Which biaxial strain in the (001) plane gives CdGeAs2 (Amm2) a mean nearest-neighbour distance of 2.5183 Å? The tolerance is 0.0010 Å. Runs with PBE in the unnamed plane-wave code settle this. Runs are available only at the following settings: -2, -1, 0, +1 and +2 %.

Starting at −2 % gives a value of 2.5086 Å. It is known that stretching a crystal usually moves its atoms apart. The value reached so far is too low. The next run therefore uses −1 %. Its result is 2.5132 Å. A linear estimate from the last two runs puts the target near +0.1 %. The run is made at 0 %, the closest setting. The result is 2.5180 Å. The result matches the target of 2.5183 Å within the tolerance. The search stops after three runs.